The task is to find, among 11 sheets that contain selenium, a crystal with an electron affinity of 3.80 eV within 0.06 eV. We calculate one candidate after another with HSE06@PBE, using GPAW 26.7.0. For the geometry, we rely on a prior relaxation with PBEsol.

Earlier calculations give the band gap of each candidate, as listed below.

| candidate | band gap (eV) |
|---|---|
| HgPSeS2 | 2.7 |
| HgBiSe2S | 1.3 |
| HfSn3Se2S6 | 1.4 |
| PbPSe3 | 2.1 |
| Bi2Sb2TeSe5 | 1.1 |
| ZrSn2Se6 | 1.2 |
| TaHgSeS2 | 2.4 |
| Hf3Se5S | 1.7 |
| WMoTe2Se2 | 1.8 |
| Bi3SbSe6 | 1.2 |
| HgPSe2S | 2.3 |

Among sheets that contain selenium, a larger band gap mostly goes with a smaller electron affinity, according to earlier results. This guides which candidate I pick next.

We begin the search with HgPSe2S. Its electron affinity comes out as 3.98 eV.

To bring the result down, we look for a crystal with a larger band gap. TaHgSeS2, at 2.4 eV, gives 4.19 eV.

Instead of approaching the target, the result for TaHgSeS2 moves away from it. So the band gap is only part of the picture, and we carry on. Since the last value is too high, the next candidate is HgPSeS2, with a larger band gap of 2.7 eV. We obtain 3.83 eV.

The search stops here, after three runs, because this crystal meets the target closely enough.